Which of 11 crystals that contain germanium has a maximum zone-centre phonon frequency without LO shift of 501.4 cm⁻¹, within 20.0 cm⁻¹? To answer this, the maximum zone-centre phonon frequency without LO shift is computed for each candidate in turn, with LDA in SIESTA. Values of volume per atom from earlier calculations are available for all candidates and are given below.

| candidate | volume per atom (Å³) |
|---|---|
| SiGe2 (I-4m2) | 21.7 |
| ZnGeN2 (P3m1) | 11.3 |
| MgGeN2 (P3m1) | 11.9 |
| Ge2SnS3 (P4/mmm) | 20.6 |
| CoPtGe2 (P2_1) | 14.1 |
| AgGeB (P6_3/mmc) | 14.4 |
| Ge3Sn (P-4m2) | 25.5 |
| GePN3 (Amm2) | 11.8 |
| Si7Ge (P-4m2) | 20.2 |
| SrGeS3 (cubic perovskite) | 21.5 |
| MgGeSeC (R3m) | 19.3 |

The choice was guided by a trend found in earlier results for crystals that contain germanium: where the volume per atom is larger, the maximum zone-centre phonon frequency without LO shift is mostly lower. The first calculation, for SiGe2, yields a maximum zone-centre phonon frequency without LO shift of 407.3 cm⁻¹. To raise the result, a candidate with a smaller volume per atom is selected: Si7Ge (20.2 Å³), giving 511.1 cm⁻¹. Its value lies within the tolerance, and it is thus the crystal sought.